The goal is a lattice parameter a of 4.555 Å for ZrC (rock salt), give or take 0.006 Å. The question is what pressure gets there. We use PBEsol calculations in Quantum ESPRESSO to find out. Runs were possible at a fixed set of settings only. These were 0, 5, 10, 15 and 20 GPa.

We start at 0 GPa. The result is 4.668 Å.

The search tries 5 GPa next and gets 4.636 Å. The reason for this choice is simple. The value was too high, and pressure usually shortens the lattice parameters.

Fitting a straight line to the last two runs gives about 17.7 GPa. So the next run is at 20 GPa. It gives 4.555 Å.

The value is within the tolerance. No further runs are needed.

Here are all the runs from this search, in the order they were carried out.

| pressure (GPa) | a (Å) |
|---|---|
| 0 | 4.668 |
| 5 | 4.636 |
| 20 | 4.555 |